# Reaching a target density in ZnSe (zinc blende) by adjusting the strain along [110] under uniaxial stress

We seek the strain along [110] under uniaxial stress at which ZnSe (zinc blende) has a density of 5.289 g/cm³, to within 0.005 g/cm³. The answer comes from Stillinger-Weber calculations run in LAMMPS. No settings other than -2.4, -1.2, 0, +1.2 and +2.4 % can be run.

The search begins at +2.4 %, which yields 5.214 g/cm³. So far the value is too low. The relevant fact is that stretching a crystal usually lowers its density. Accordingly, 0 % is tried next. Its result is 5.263 g/cm³. The last two runs define a straight line that meets the target at roughly -1.3 %. The setting -1.2 % lies closest to this. It gives 5.287 g/cm³. With this value the target is reached within the tolerance. The search is complete.